This section determines the strain along [100] under uniaxial stress that brings the volume per atom of SiSnC2 (P-4m2) to 12.931 Å³ within 0.010 Å³. The calculations use PET-MAD-S 1.6 in UPET. The calculations cover only the settings -1.6, -0.8, 0, +0.8 and +1.6 %.

At 0 %, the starting point, the calculation yields 13.003 Å³. The value so far is too high. Since stretching a crystal usually gives it more volume, the next run moves to -0.8 %, which gives 12.935 Å³. This meets the target 12.931 Å³ within the tolerance and ends the search after two runs.